This section shows how the number of layers needed for an electron affinity of 5.886 eV in Ge2CO2 (I-4m2) can be found by calculation. We accept a deviation of 0.007 eV and use PBEsol+D3(BJ) in VASP 6.6.1. All structures had been relaxed beforehand, using r2SCAN+D3(BJ). It should be kept in mind that runs are possible at 1, 2, 3 and 5 layers and at no other settings.

At 5 layers, the calculated value is 5.915 eV. Since the first run sat at the edge of the available settings and its value was too high, the remaining settings all lie on one side. Of these, 2 layers is tried next and gives 5.853 eV. Since the results at 2 layers and 5 layers enclose the target, the next run is at 3 layers, between the two. The result is 5.887 eV. This lies within the tolerance, and we stop the search at this point.